### Sc4AlN5 (I4/mmm): adjusting pressure to obtain a required density

At which pressure does the density of Sc4AlN5 (I4/mmm) reach 4.33 g/cm³, within 0.01 g/cm³? This is determined here through PBE calculations in the unnamed code. The admissible settings are limited to 0, 2.5, 5, 7.5 and 10 GPa.

The run at 0 GPa returns 4.19 g/cm³. At this stage the result is too low. It is known that pressure raises the density. The search therefore moves to 2.5 GPa, where the value is 4.24 g/cm³. The straight line through the previous two results meets the target at about 7.0 GPa. Taking the nearest available setting, 7.5 GPa, the value obtained is 4.33 g/cm³. With this result inside the tolerance, the search stops.